# Finding the biaxial strain in the (001) plane that gives TiN (rock salt) a chosen volume per atom

We want to find the biaxial strain in the (001) plane at which the volume per atom of TiN (rock salt) comes to 8.978 Å³, to within 0.020 Å³, and use GFN1-xTB calculations in tblite 0.8.0 for this purpose. We cannot choose the setting freely, because runs are possible only at -2, -1, 0, +1 and +2 %.

At +1 %, the starting point, the result is 9.276 Å³.

As stretching a crystal usually gives it more volume, and the present value is too high, the search moves towards 0 %. With this setting we obtain 9.175 Å³.

Drawing a straight line through the last two results, we expect the target near -2.0 %. We run the closest available setting, -2 %, and obtain 8.977 Å³.

The result therefore meets the target of 8.978 Å³ within the tolerance, and we end the search.